Problem: which of 8 crystals of two elements has a band gap of 1.45 eV, within 0.04 eV? I calculate the band gap with MS2 in GPAW, one candidate at a time. The geometries come from a prior relaxation with r2SCAN+rVV10.

Below is the mean atomic mass of every candidate, known before the search.

| candidate | mean atomic mass (u) |
|---|---|
| MoSe2 (P6_3/mmc) | 84.6 |
| BN (P6_3/mmc) | 12.4 |
| MoTe2 (P6_3/mmc) | 117.0 |
| CoCl2 (R-3m) | 43.3 |
| CoCl2 (CdI2 type) | 43.3 |
| GeS (Pnma) | 52.3 |
| GeH (P-3m1) | 36.8 |
| CoCl2 (fluorite) | 43.3 |

I choose using a trend from earlier results for crystals of two elements: where the mean atomic mass is higher, the band gap is mostly smaller. My first choice is MoTe2, which gives 0.83 eV. Since that falls short, I pick GeS, with the lower mean atomic mass of 52.3 u. Its result is 1.27 eV. I draw a straight line through the last two results. It meets the target at a mean atomic mass near 25.8 u, so I take GeH, with 36.8 u, and get 1.48 eV. The result is within the tolerance, so this is the crystal I wanted.